### Selecting a crystal from the crystals of space group Cm that contain nitrogen by its minimum direct gap

The aim was to identify, among 11 crystals of space group Cm that contain nitrogen, a crystal whose minimum direct gap is 0.545 eV to within 0.080 eV, with each candidate calculated in turn by LAK in VASP. The geometries were taken from earlier relaxations performed with PBEsol.

The table below gives the known mean atomic mass for all candidates.

| candidate | mean atomic mass (u) |
|---|---|
| Al3GaIn2N6 | 39 |
| Ga3AsPN | 55 |
| Y2Sc2AlN5 | 36 |
| Y2Sc2GaN5 | 41 |
| ScGaInN3 | 45 |
| Sc3AlGa2N6 | 32 |
| Y2Sc2Al3N7 | 32 |
| Ga2PN | 46 |
| GaSb2N3 | 59 |
| Ga2InBN4 | 40 |
| Y2Sc2InN5 | 45 |

In earlier results for crystals of space group Cm that contain nitrogen, crystals with a higher mean atomic mass mostly had a smaller minimum direct gap, which guides the selection here.

We began with Y2Sc2AlN5, whose minimum direct gap comes out as 1.531 eV. The value lies above the target, and the next candidate, Ga2PN, has a higher mean atomic mass of 46 u. It yields 0.485 eV. This matches the target of 0.545 eV within the tolerance, so this crystal is the one in question.